### Searching crystals with the Heusler structure for a chosen Drude plasma energy

Among 8 crystals with the Heusler structure, which has a Drude plasma energy of 3.9 eV? We accept a deviation of 0.1 eV. The Drude plasma energy comes from PBE calculations in VASP, one candidate at a time. From earlier calculations, the candidates have these Fermi velocities:

\begin{tabular}{lr}
\hline
candidate & mean Fermi velocity (×10⁵ m/s) \\
\hline
LiIn2Rh & 8.79 \\
LiAl2Rh & 8.07 \\
Ru2SiGe & 8.40 \\
Al2RhIr & 4.40 \\
LiGa2Rh & 7.82 \\
TiNbRu2 & 3.25 \\
AlRu2W & 2.47 \\
ScCdAg2 & 4.95 \\
\hline
\end{tabular}

A guide for crystals with the Heusler structure: when the Fermi velocity is higher, the Drude plasma energy is mostly higher. Earlier results show this.

Starting with LiIn2Rh, we obtain 6.8 eV. Since the value is too high, the next candidate has a lower Fermi velocity. That is TiNbRu2, with 3.25 ×10⁵ m/s. Its result is 4.5 eV. We need to come down, so we choose AlRu2W, whose Fermi velocity is lower, at 2.47 ×10⁵ m/s. This gives 3.9 eV. This is the crystal we looked for.